Here 12 crystals of two elements are searched for a product of resistivity and mean free path of 10.15 ×10⁻¹⁶ Ω m², within 0.30 ×10⁻¹⁶ Ω m², with one candidate at a time calculated by r2SCAN+D3(BJ) in the unnamed code. Values of the volume per atom for all candidates are available from earlier calculations and appear below.

```
candidate       volume per atom (Å³)
AgPd3 (I4/mmm)                 15.15
AgAu3 (I4/mmm)                 17.12
NbMo (Cmmm)                    16.41
V2Sn (I4/mmm)                  15.38
IrO2 (rutile)                  10.55
ScB2 (P6/mmm)                   9.92
ScC2 (P6/mmm)                   8.24
RuO2 (rutile)                  10.33
V2Ga (I4/mmm)                  13.44
V2Al (I4/mmm)                  13.75
TaNb (Cmmm)                    17.76
NbW (Cmmm)                     16.52
```

Among crystals of two elements, a larger volume per atom has mostly gone with a smaller product of resistivity and mean free path in earlier results, and this guides the search.

1. The first candidate is TaNb, and its product of resistivity and mean free path comes out as 4.21 ×10⁻¹⁶ Ω m².
2. With the result below the target, IrO2 is chosen for its smaller volume per atom of 10.55 Å³. It gives 11.98 ×10⁻¹⁶ Ω m².
3. With the result above the target, V2Ga is chosen for its larger volume per atom of 13.44 Å³. It gives 10.10 ×10⁻¹⁶ Ω m².

The crystal thus meets the target within the tolerance, and the search ended.